**Tuning the volume per atom of Be2AlGaIr4 (R-3m) by biaxial strain in the (0001) plane**

Exercise: at which biaxial strain in the (0001) plane does the volume per atom of Be2AlGaIr4 (R-3m) reach 12.05 Å³, within 0.02 Å³? We answer this with PBEsol calculations in VASP. Consider only -1.6, -0.8, 0, +0.8 and +1.6 %, since runs at any other setting are not possible here.

Start with +0.8 %. The result is 12.36 Å³. The value so far is too high. Since stretching a crystal usually gives it more volume, the next setting is 0 %. It gives 12.25 Å³. A linear estimate based on the last two runs gives about -1.45 %. At -1.6 %, the nearest available setting, the result is 12.05 Å³. The tolerance is satisfied, and the search is complete.